Worked example: searching crystals that contain potassium for a given effective electron mass

Problem: which of 10 crystals that contain potassium has an effective electron mass of 0.284 mₑ, within 0.030 mₑ? The effective electron mass is calculated for one candidate at a time with PBE in VASP.

Here are the candidates together with their band gap, taken from earlier calculations.

```
candidate	structure	band gap (eV)
K2SnCl6	P4/mnc	2.701
KScZr2O6	P4/mmm	1.650
K5Sr2P3	I4/mmm	0.432
CsRb2KI2Br2	I-4m2	3.814
KLaMgMoO6	F-43m	1.952
CsKLaAgCl6	F-43m	3.465
K4HgP2	R-3m	0.935
KBe2BCl2O3	R32	5.673
KBiO2	R-3m	0.932
K2NaAu3Sb2	R-3m	0.871
```

Here we rely on earlier results for crystals that contain potassium, in which a larger band gap mostly goes together with a larger effective electron mass.

The first candidate is KScZr2O6, whose effective electron mass comes out as 0.905 mₑ.

To bring the result down, the search picks a crystal with a smaller band gap: K5Sr2P3 (0.432 eV). It gives 0.182 mₑ.

From a linear estimate, the target corresponds to a band gap near 0.604 eV. The closest remaining crystal is K2NaAu3Sb2, at 0.871 eV, and its result is 0.275 mₑ.

This is the crystal we were looking for, so the search ends.